**Which of the crystals that contain copper meets a target density**

Calculations with PBEsol in GPAW 26.7.0 search 12 crystals that contain copper for a density of 5.581 g/cm³, within 0.200 g/cm³, one candidate at a time.

Each candidate's mean atomic mass is known in advance, as the following table shows.

```
candidate,structure,mean atomic mass (u)
CuAg2AsS4,Aem2,60
InCuPt2,P4/mmm,142
CuSe2,Pnnm,74
Co2NiCu,Pmm2,60
Al5Cu,P4/mmm,33
LuCuSn,P6_3mc,119
Cu3Pd3Sb2,I-4m2,94
Al2Cu,P-3m1,39
Al6NiCu2,P-3m1,39
MnCu2PtS4,Fmm2,63
Co2Ni3Cu3,P-4m2,61
CuSnO2,P4/nmm,54
```

For crystals that contain copper, earlier results link a higher mean atomic mass to a higher density in most cases, and the search relies on this link.

We begin with Co2NiCu and obtain 9.307 g/cm³. The value lies above the target, and Al5Cu, with a lower mean atomic mass of 33 u, comes next. The calculation yields 3.608 g/cm³. Too low, so we pick a crystal with a higher mean atomic mass. The choice is CuSnO2, at 54 u, which gives 5.634 g/cm³. This crystal fits the target of 5.581 g/cm³, and the search concludes after three runs in total.